The aim is to find the share of Na replaced by Li at which NaRhO2 (R-3m) attains a lattice parameter a of 3.1177 Å (tolerance 0.0040 Å). Calculations with PBEsol in the unnamed plane-wave code are used to answer this. The admissible settings are limited to 0, 33.3, 66.7 and 100 %.

At 66.7 %, the initial calculation yields 3.0773 Å. Since the value is too low and the direction is not yet known, 100 % is tried next. The result is 3.0462 Å. A straight line through the last two runs reaches the target at about 23 %. The nearest available setting, 33.3 %, gives 3.1008 Å. A linear estimate from the last two results places the target near 13 %. At 0 %, the closest setting available, the value is 3.1205 Å. This meets the target within the tolerance. The search concludes after four runs.

Table of all runs, listed in the order of execution:

```json
[
  {"share replaced (%)": 66.7, "a (Å)": 3.0773},
  {"share replaced (%)": 100, "a (Å)": 3.0462},
  {"share replaced (%)": 33.3, "a (Å)": 3.1008},
  {"share replaced (%)": 0, "a (Å)": 3.1205}
]
```